At which pressure does the maximum zone-centre phonon frequency without LO shift of SrTiSeO2 (Pmm2) reach 701 cm⁻¹, within 5 cm⁻¹? Calculations with LDA in the unnamed code can answer this. Runs were possible at a fixed set of settings only. These were 0, 2.5, 5 and 7.5 GPa.

The search begins at 0 GPa, with a result of 765 cm⁻¹.

The search began at an extreme setting. The result came out too high. Only settings on one side can bring it down, so 5 GPa is next. The new value is 716 cm⁻¹.

A linear estimate from the last two results points to about 6.5 GPa. We run the closest setting, 7.5 GPa, and get 692 cm⁻¹.

The best the search can offer is 7.5 GPa, with 692 cm⁻¹. It is not within the tolerance. The target of 701 cm⁻¹ lies between the results for the neighbouring settings 5 GPa and 7.5 GPa. On a straight line between those results, it would be reached at about 6.6 GPa.